## SiGe (zinc blende): thickness of a hydrogen-capped film with (110) faces needed for a given ionisation energy

At which thickness of a hydrogen-capped film with (110) faces does SiGe (zinc blende) have an ionisation energy of 5.055 eV? Tolerance 0.020 eV. Runs use HSE06@PBE in GPAW. Before these runs, all structures were relaxed with PBEsol. The available settings are 5.9, 9.8, 13.7 and 17.6 Å. Nothing in between can be run.

First run at 17.6 Å: 4.734 eV. Too low at the first run, which sat at the edge of the settings. So we can only go one way. The next run uses 13.7 Å. Result: 4.763 eV. Still short of target. Pushed on to 9.8 Å. Result is 4.832 eV. Right direction, not far enough. Next: 5.9 Å. It gives 5.046 eV. Close enough to 5.055 eV. Search done after four runs.

All runs so far, in the order they were made:

```
thickness (Å)  ionisation energy (eV)
17.6                            4.734
13.7                            4.763
9.8                             4.832
5.9                             5.046
```